This search looks for the pressure that gives AlGa3As2P2 (Cm) a mean nearest-neighbour distance of 2.389 Å, with a tolerance of 0.002 Å. All runs use SevenNet-0 in SevenNet. Runs are available only at 0, 1, 2 and 3 GPa.

A first calculation at 0 GPa yields 2.403 Å. So far the value was too high. The next setting, 2 GPa, lies on the side indicated by the fact that pressure usually brings the atoms closer together. Its result was 2.383 Å. By a straight line through the two latest values, the target lies at about 1.4 GPa. At 1 GPa, the nearest setting, the result is 2.393 Å. No available setting meets the target of 2.389 Å. The results for the neighbouring settings 1 GPa and 2 GPa bracket it, but both lie outside the tolerance. 1 GPa comes closest, at 2.393 Å. A straight line between the two results crosses the target near 1.4 GPa.

All runs are listed below in the order in which they were carried out.

| pressure (GPa) | mean nearest-neighbour distance (Å) |
|---|---|
| 0 | 2.403 |
| 2 | 2.383 |
| 1 | 2.393 |